The search covers 16 crystals of space group P4/mmm that contain molybdenum. Target: a longitudinal speed of sound of 4.857 km/s, within 0.100 km/s. Each candidate is calculated in turn, with PET-OMat-S in UPET.

The mean nearest-neighbour distance of every candidate is known from earlier calculations. It is listed below.

| candidate | mean nearest-neighbour distance (Å) |
|---|---|
| TaW2Mo | 2.78 |
| K2ZrMoO6 | 2.15 |
| Ti2GaMo | 2.73 |
| AlIrMo2 | 2.76 |
| K2TiMoO6 | 2.10 |
| Ti2NiMo | 2.67 |
| TiTaMo2 | 2.77 |
| Al5RhWMo | 2.71 |
| Ti3Cu2Mo | 2.67 |
| Ti2NbAl12Mo | 2.71 |
| TiAl4Ag2Mo | 2.73 |
| TaCo6Mo | 2.52 |
| K2HfMoO6 | 2.14 |
| NbRu6Mo | 2.71 |
| WMoO6 | 1.91 |
| CoMo3 | 2.67 |

The choice is guided by earlier results for crystals of space group P4/mmm that contain molybdenum. There, a larger mean nearest-neighbour distance usually means a lower longitudinal speed of sound. The first candidate is Ti2NiMo. Its longitudinal speed of sound comes out at 5.461 km/s. Too high. TaW2Mo, with a larger mean nearest-neighbour distance of 2.78 Å, comes next. It yields 4.888 km/s. This crystal meets the target of 4.857 km/s. The search stops.